The mean nearest-neighbour distance of PdTe2 (CdI2 type) as a function of pressure

I sought the pressure at which the mean nearest-neighbour distance of PdTe2 (CdI2 type) comes to 2.746 Å with a tolerance of 0.002 Å, running PBE calculations in CP2K 2026.2 at several settings. Calculations are available only at the following settings: 0, 1.5, 3 and 6 GPa.

I started the search at 0 GPa, where the value comes out as 2.756 Å. The value so far is too high. Since pressure usually brings the atoms closer together, I move to 1.5 GPa, which gives 2.747 Å. I thus arrive at 1.5 GPa, where the value of 2.747 Å satisfies the target of 2.746 Å.